At which biaxial strain in the (100) plane does the density of Ga3In3Sb2N4 (Cm) come to 6.468 g/cm³, within 0.020 g/cm³? Calculations with MACE-MPA-0 in MACE 0.3.16 are used to answer this. Runs can be performed at -3, -1.5, 0, +1.5 and +3 %, and at no other setting.

Run 1 is made at 0 % and gives 6.322 g/cm³. It is known that stretching a crystal usually lowers its density. As the value was too low, the search moved to -1.5 %, and the result was 6.413 g/cm³. The linear estimate from the last two runs is about -2.4 %. The run is made at -3 %, the nearest available setting, and gives 6.481 g/cm³. This is within the tolerance, and the search was stopped after three runs.